The search is for one of 12 crystals of three elements with an effective hole mass of 0.626 mₑ, give or take 0.100 mₑ. Each candidate is calculated in turn with TASK in VASP. Before these calculations, the structures had been relaxed with r2SCAN.

The band gap of every candidate is known from previous calculations. Here they are:

| candidate | band gap (eV) |
|---|---|
| Al4AsP3 (R3m) | 2.23 |
| AlGa4Sb5 (I-4m2) | 1.00 |
| SrCaSb (I4/mmm) | 0.78 |
| SrNiO3 (P6_3/mmc) | 1.58 |
| Mg4Bi2O (I4/mmm) | 1.28 |
| BaSrSn (half-Heusler) | 1.03 |
| BSi2As (I-42d) | 0.45 |
| NbAlO4 (I-4m2) | 2.51 |
| In6AsN5 (P31m) | 0.34 |
| MgHgO2 (R-3m) | 2.78 |
| GaB2P3 (P3m1) | 0.55 |
| Mn3WO6 (R-3) | 1.63 |

The choice is guided by a pattern seen earlier in crystals of three elements. Those whose band gap is larger mostly have a larger effective hole mass.

BSi2As goes first, and its effective hole mass comes out at 0.244 mₑ. The result is below the target, so we turn to a crystal with a larger band gap, namely GaB2P3 (0.55 eV), which gives 0.264 mₑ. That falls short of the target, which points to a larger band gap. The choice is SrCaSb, with a band gap of 0.78 eV, and it comes out at 4.547 mₑ. After three runs, the search comes up empty. Going by the results so far and the rule that guided the search, the crystal we want should have a band gap between 0.55 eV and 0.78 eV, yet none of the remaining candidates falls in that window. The closest result was that of GaB2P3, at 0.264 mₑ.